To find which of 10 crystals of space group Amm2 comes within 0.7 Å³ of a volume per atom of 15.2 Å³, I ran PET-MAD-S 1.6 in UPET 0.3.1 for one candidate at a time. The table gives the known mean atomic mass of each candidate.

| candidate | mean atomic mass (u) |
|---|---|
| TiTaSi4 | 57 |
| CsNa2S3 | 46 |
| TiVWN3 | 54 |
| LiGaS2 | 35 |
| Zn3HgTe4 | 113 |
| Zn4TeSe3 | 78 |
| BaSrTi2O6 | 42 |
| YIrC2 | 76 |
| KLaTi2O6 | 37 |
| Al3InSb4 | 85 |

Earlier results for crystals of space group Amm2 show that those with a higher mean atomic mass mostly have a larger volume per atom. I used this to choose the candidates. I started with Zn3HgTe4. Its volume per atom comes out as 30.2 Å³. The value is too high, so a lower mean atomic mass is needed. YIrC2, at 76 u, gives 13.4 Å³. A straight line through the last two results puts the target at a mean atomic mass of about 80 u. Of those left, Zn4TeSe3 comes nearest (78 u), and it gives 24.1 Å³. The search is done and did not find the crystal. Judging from the rule and the three runs made, it should have a mean atomic mass between 76 u and 78 u, and none of the candidates not yet tried lies between those values. Of what was computed, YIrC2 came closest at 13.4 Å³.